# Tuning the band gap of GaSe (single layer) by share of Se replaced by S

The target is a band gap of 2.184 eV for GaSe (single layer), with a tolerance of 0.020 eV. We vary the share of Se replaced by S and compute each setting with PBE in GPAW 26.7.0. The setup permits runs at 0, 16.7, 66.7, 83.3 and 100 %. No intermediate or further settings enter the calculation.

We start at 66.7 % and obtain 2.124 eV.

Too low. A single run gives no direction, so we add a run at 16.7 %, which yields 1.806 eV.

The last two runs define a line that meets the target at roughly 76 %. We take the nearest setting, 83.3 %, and get 2.178 eV.

This is close enough to the target of 2.184 eV, and the protocol ends after three runs.

All runs from this protocol appear below, in the order we carry them out.

```
share replaced (%),band gap (eV)
66.7,2.124
16.7,1.806
83.3,2.178
```